Reaching a chosen density in Fe3Pt (Cu3Au type) by adjusting the pressure

Using MACE 0.3.16 at the MACE-MPA-0 level, we search for the pressure that brings the density of Fe3Pt (Cu3Au type) to 11.73 g/cm³ within 0.04 g/cm³. Runs are available at 0, 3, 6, 9 and 12 GPa and at no intermediate values.

Initially, at 0 GPa, the value is 11.50 g/cm³. The value so far is too low. Since pressure raises the density, the next run uses 6 GPa and gives 11.91 g/cm³. The linear estimate from the last two runs is about 3.4 GPa. At 3 GPa, nearest to it, the result is 11.71 g/cm³. Agreement with the target of 11.73 g/cm³ is within the tolerance, which concludes the search after three runs.